### Selecting a crystal from films with (11-20) faces by its surface energy

Which of 10 films with (11-20) faces has a surface energy of 0.434 J/m², to within 0.080 J/m²? To answer this, the surface energy is calculated candidate by candidate with PET-OMAD-S, using UPET 0.3.1.

The table below gives, for each candidate, the mean nearest-neighbour distance obtained in earlier calculations.

```json
[
  {"candidate": "BN(11-20)", "crystal structure": "wurtzite", "film": "12.7 Å", "mean nearest-neighbour distance (Å)": 1.5197},
  {"candidate": "Al2Ga2InSb5(11-20)", "crystal structure": "R3m", "film": "4.4 Å", "mean nearest-neighbour distance (Å)": 2.6316},
  {"candidate": "ZnCuSe2(11-20)", "crystal structure": "R3m", "film": "3.9 Å", "mean nearest-neighbour distance (Å)": 2.3030},
  {"candidate": "Si7Pb(11-20)", "crystal structure": "R3m", "film": "3.9 Å", "mean nearest-neighbour distance (Å)": 2.3698},
  {"candidate": "ZrCu2WO6(11-20)", "crystal structure": "R-3", "film": "7.8 Å", "mean nearest-neighbour distance (Å)": 1.8600},
  {"candidate": "TaNbC(11-20)", "crystal structure": "P3m1", "film": "7.8 Å", "mean nearest-neighbour distance (Å)": 2.1135},
  {"candidate": "AlGa2In2P5(11-20)", "crystal structure": "R3m", "film": "4.0 Å", "mean nearest-neighbour distance (Å)": 2.3520},
  {"candidate": "CuAuSn2(11-20)", "crystal structure": "P-3m1", "film": "4.2 Å", "mean nearest-neighbour distance (Å)": 2.5938},
  {"candidate": "MoSi3C4(11-20)", "crystal structure": "P3m1", "film": "7.8 Å", "mean nearest-neighbour distance (Å)": 1.8468},
  {"candidate": "GaAl3As4(11-20)", "crystal structure": "P-3m1", "film": "9.3 Å", "mean nearest-neighbour distance (Å)": 2.4701}
]
```

For films with (11-20) faces, earlier results indicate that a larger mean nearest-neighbour distance mostly comes with a lower surface energy, so the next candidate is picked accordingly.

We begin with AlGa2In2P5(11-20), and the calculation gives 0.653 J/m². Because the last result is too high, we move to GaAl3As4(11-20), whose mean nearest-neighbour distance of 2.4701 Å is larger. The calculation yields 0.663 J/m². The result for GaAl3As4(11-20) moved away from the target, contrary to the rule of thumb, so the mean nearest-neighbour distance is evidently not the only factor. The search continues nonetheless. Because the last result is too high, we move to CuAuSn2(11-20), whose mean nearest-neighbour distance of 2.5938 Å is larger. The calculation yields 0.810 J/m². For CuAuSn2(11-20) the result departs from the target instead of approaching it, so the mean nearest-neighbour distance cannot be all that matters. The search goes on from here. To bring the value down toward the target, a crystal with a larger mean nearest-neighbour distance is chosen next: Al2Ga2InSb5(11-20), at 2.6316 Å, which gives 0.464 J/m². With 0.464 J/m², Al2Ga2InSb5(11-20) satisfies the target of 0.434 J/m², and the search ends after four runs.